Finding the strain along [001] under uniaxial stress that gives ZrTiSi2 (Pmn2_1) a wanted density

At which strain along [001] under uniaxial stress does the density of ZrTiSi2 (Pmn2_1) reach 5.118 g/cm³, within 0.004 g/cm³? To answer this, calculations with PBEsol in GPAW 26.7.0 are run at several settings. The settings available for the runs are limited to -3, -2, -1 and 0 %.

The first run, at 0 %, gives 5.090 g/cm³. The result up to this point is too low. It is known that stretching a crystal usually lowers its density, so the setting has to be shifted accordingly, and with -2 % the calculation gives 5.145 g/cm³. A linear estimate from the last two runs places the target at roughly -1.0 %, so the next run is at the nearest available setting, -1 %. It gives 5.117 g/cm³. That is within the tolerance around the target of 5.118 g/cm³, which brings the search to an end.